The task is to find, among 12 crystals that contain lead, a crystal whose Young's modulus is 54.72 GPa, with a tolerance of 4.00 GPa. Each candidate is calculated in turn using PBEsol in the unnamed code. The following table shows the formation energy of the candidates, as found in earlier calculations.

```
candidate             formation energy (eV/atom)
Li2PbO2 (P2_12_12_1)                     -1.5002
MgPbAsP (I2_12_12_1)                     -0.0871
HfTiPb2O6 (P4mm)                         -2.4743
MgSnPbBr6 (P312)                         -1.1303
CaTi2PbO6 (Pmm2)                         -2.7966
NaLaPb2O6 (P4/mmm)                       -1.5682
Ca3La3Pb2 (R-3m)                         -0.3798
KNaLi6Pb2O8 (P1)                         -1.5601
La2ZrPbO6 (R-3)                          -2.9268
Li2HgPbTe4 (I-42m)                       -0.3715
SrPbO2 (P-3m1)                           -1.8231
Cs2Pb2I3Br3 (Cmmm)                       -1.2907
```

Earlier results for crystals that contain lead show that those with a higher formation energy mostly have a lower Young's modulus. This guides the choice of the next candidate.

1. The search begins with Cs2Pb2I3Br3, for which the calculation gives 18.81 GPa.
2. The result is below the target. We therefore move to a lower formation energy and take SrPbO2 (-1.8231 eV/atom), which gives 74.52 GPa.
3. The last two results, taken on a straight line, point to a formation energy of about -1.6339 eV/atom. We therefore take NaLaPb2O6, whose formation energy of -1.5682 eV/atom is nearest, and obtain 127.66 GPa.
4. Contrary to the rule of thumb, NaLaPb2O6 takes us further from the target. Clearly formation energy is not the only factor, and we continue. Since the value exceeds the target, the next candidate should have a higher formation energy. This is Li2PbO2, at -1.5002 eV/atom, which yields 54.24 GPa.

The result fits the target, so this is the crystal in question. In all, four runs were made.